Among 11 crystals of three elements, the aim is one with a mean nearest-neighbour distance of 2.113 Å, within 0.040 Å. Candidates are calculated one after another with LDA in GPAW 26.7.0. Below is the mean atomic mass of each candidate, which is already known.

```
candidate  structure  mean atomic mass (u)
Sr2CuO3         Immm                 47.80
LiAl2Pd      Heusler                 41.83
MgZnO2           R3m                 30.42
Y2AgAu       Heusler                120.66
SnPbBi2          R3m                185.97
VFeO4           Cmmm                 28.46
Be4SeS3        P-43m                 26.40
Sb2TeSe2        R-3m                105.81
Co4CuAg3       P-6m2                 77.86
Ga2AsP           R3m                 61.34
Y4As2S3        P-6m2                 66.85
```

For crystals of three elements, earlier results show a larger mean nearest-neighbour distance mostly in those with a higher mean atomic mass. The search follows this. For SnPbBi2, the first candidate, the result is 3.124 Å. Since the value is too high, the next choice is Co4CuAg3, whose mean atomic mass is lower at 77.86 u. The result is 2.531 Å. Too high. I moved to a lower mean atomic mass with VFeO4 (28.46 u), which gives 1.853 Å. The last two results give a linear estimate of about 47.40 u for the mean atomic mass. Among the remaining candidates, Sr2CuO3 is nearest at 47.80 u. It gives 2.099 Å. This is the crystal in question. The search is finished after four runs.